# Tuning the density of states near the Fermi level of CoNi5 (C2/m) by biaxial strain in the (001) plane

This search concerned the biaxial strain in the (001) plane needed for CoNi5 (C2/m) to reach a density of states near the Fermi level of 1.301 states/eV per atom, within 0.004 states/eV per atom. The density of states near the Fermi level was calculated with PBEsol, using VASP. Only the settings -2, -1, 0, +1 and +2 % were available for the runs.

Starting at 0 %, the first result was 1.310 states/eV per atom.

Too high a value had been obtained, and with only one run the direction was unclear. At -1 %, the second run gave 1.290 states/eV per atom.

No setting met the tolerance. The neighbouring settings -1 % and 0 % bracketed the target of 1.301 states/eV per atom, and the nearer result came from 0 %, at 1.310 states/eV per atom. Linear interpolation between them placed the target at about -0.5 %.